We searched 11 crystals that contain tin for a volume per atom of 15.81 Å³ (within 0.50 Å³). The volume per atom of each candidate was computed in turn with SevenNet-l3i5 in SevenNet 0.13.0.

The table below gives the mean atomic mass of each candidate, which is known beforehand.

| candidate | mean atomic mass (u) |
|---|---|
| Li4In2SnPb (R-3m) | 72.91 |
| CsInSn2O6 (P4/mmm) | 58.11 |
| ZrSi2SnO8 (Immm) | 32.84 |
| TiSn3S8 (R-3m) | 55.04 |
| SnF2 (rutile) | 52.24 |
| MgSnO2 (Cm) | 43.75 |
| Sn4PbTe5 (I4/mmm) | 132.00 |
| TiGe2SnO6 (Amm2) | 40.78 |
| MgSi2SnO7 (C2) | 28.29 |
| InNi3Sn2 (P6/mmm) | 88.05 |
| V12AlSn3 (Fm-3) | 62.15 |

Earlier results for crystals that contain tin show that those with a higher mean atomic mass mostly have a larger volume per atom, and we use this to guide the choice among them.

First in line is TiSn3S8. Its volume per atom is 23.51 Å³. The value lies above the target, so we move to ZrSi2SnO8, whose lower mean atomic mass of 32.84 u should help. It gives 10.42 Å³. The last two results, joined by a straight line, suggest a mean atomic mass of about 41.98 u. Among the remaining crystals, TiGe2SnO6 with 40.78 u is closest. Its result is 13.51 Å³. A linear estimate from the two latest results points to a mean atomic mass around 46.69 u, and MgSnO2 (43.75 u) is the nearest candidate still left. It gives 16.08 Å³. The result falls within the tolerance, so this is the crystal the search was after.